Finding the pressure that gives BaO (NiAs type) a chosen density

Our goal: tune the pressure until the density of BaO (NiAs type) comes to 7.141 g/cm³, to within 0.050 g/cm³. Each run is an LDA calculation done in VASP. Keep in mind that runs are possible only at 0, 4, 8, 12 and 16 GPa, and at no other setting.

The first run is at 0 GPa, and it gives 6.612 g/cm³.

The value so far is too low. We know that pressure raises the density, so the next setting should be on the side this points to. That is 4 GPa, and it gives 6.904 g/cm³.

A straight line through the two most recent points crosses the target at about 7.2 GPa. Running at the nearest setting, 8 GPa, gives 7.162 g/cm³.

This result is close enough to the target of 7.141 g/cm³, which ends the search.